We search 14 crystals that contain hydrogen for one with a band gap of 3.0 eV, within 0.3 eV, and calculate each candidate in turn with PBE+D3(BJ) in the unnamed code. For each candidate, we already know the volume per atom from previous calculations. The table collects these values.

| candidate | structure | volume per atom (Å³) |
|---|---|---|
| H4C | I-43m | 9.9 |
| MgH2O2 | P-3m1 | 8.0 |
| BH8C2N | P-1 | 7.9 |
| MgH2 | fluorite | 8.6 |
| H2CClF | P2_1 | 14.1 |
| ZrHSe2 | P-3m1 | 17.1 |
| Zn2H10C8O11 | P1 | 10.0 |
| BH12C3N | R3m | 8.0 |
| LiH | rock salt | 7.3 |
| H4C6NClO2 | P1 | 11.3 |
| HfHS2 | P-3m1 | 15.0 |
| HgH4C4N2Cl2 | P-1 | 13.3 |
| H5C3 | P-1 | 7.9 |
| Sn8HSe8 | F-43m | 24.9 |

Among crystals that contain hydrogen, a larger volume per atom mostly goes with a smaller band gap, according to earlier results. This guides which candidate we try.

For Sn8HSe8, the first candidate, we get 0.0 eV.

The value falls short, and ZrHSe2 (volume per atom 17.1 Å³, which is smaller) comes next, giving 0.0 eV.

Too low, so we pick H4C6NClO2, with a smaller volume per atom of 11.3 Å³, and get 3.1 eV.

That makes this crystal the one we want, and we stop here.